# Biaxial strain in the (001) plane needed for a chosen strain normal to the plane in TaRu (P4/mmm)

The strain normal to the plane of TaRu (P4/mmm) should come to 1.19 %, within 0.20 %. I search over the biaxial strain in the (001) plane, with PBE in VASP 6.6.1. The available settings are -2, -1, +1 and +2 %, and nothing in between.

I start at +2 %. It gives −2.44 %.

I need to correct a value that is too low. Given that a crystal that is stretched in a plane usually gets thinner across it, the setting to try is −1 %. It yields 1.32 %. This is close enough to 1.19 %. The search ends after two runs.